Which of 12 crystals of space group Fm-3m has an elastic constant C44 of 90 GPa, within 5 GPa? The elastic constant C44 is calculated with PET-OMat-S in UPET, one candidate at a time. Earlier calculations already give the volume per atom of each candidate. The table below lists them.

```
candidate  volume per atom (Å³)
Ba2MnMoO6                14.237
VFeNi6                   11.129
Ba2TaRuO6                13.669
Rb2WI6                   43.745
FeCoNi6                  10.879
Cu7Rh                    12.207
Fe3Sn                    13.561
Cs2NaInF6                18.618
K2ReI6                   42.389
Cs2NaYF6                 19.408
Ba2MnWO6                 14.486
Ti2SnPbO6                12.421
```

In earlier results for crystals of space group Fm-3m, those with a larger volume per atom mostly had a lower elastic constant C44. This rule shapes which candidate comes next.

1. Starting with FeCoNi6, we get 131 GPa.
2. This is above the target. A candidate with a larger volume per atom should help, and Cs2NaYF6 has one, at 19.408 Å³. Its result is 19 GPa.
3. The last two results define a straight line. It reaches the target at a volume per atom of roughly 14.001 Å³. Ba2MnMoO6, at 14.237 Å³, is the nearest candidate left, and it gives 72 GPa.
4. A straight line through the last two results puts the target at a volume per atom of about 12.481 Å³. Of the candidates left, Ti2SnPbO6 comes nearest, at 12.421 Å³. It gives 90 GPa.

The result for Ti2SnPbO6 is 90 GPa, which meets the target of 90 GPa. The search needed four runs.